For ZrNCl (single layer), the minimum direct gap should be 1.88 eV, within 0.02 eV. Which biaxial strain in its plane gives this? LDA (VWN) calculations in FLEUR are used to find out. The structures come from an earlier relaxation with PBEsol. Runs are possible only at -2.4, -1.2, 0, +1.2 and +2.4 %.

First run: 0 %. Result: 1.77 eV.

The result is too low. To find which way to go, the next run is at +2.4 %. It gives 1.56 eV.

A linear estimate from the last two runs gives about -1.3 %. The closest setting we can use is -1.2 %. The result is 1.89 eV.

This is within the tolerance of the target value. We stop here after three runs.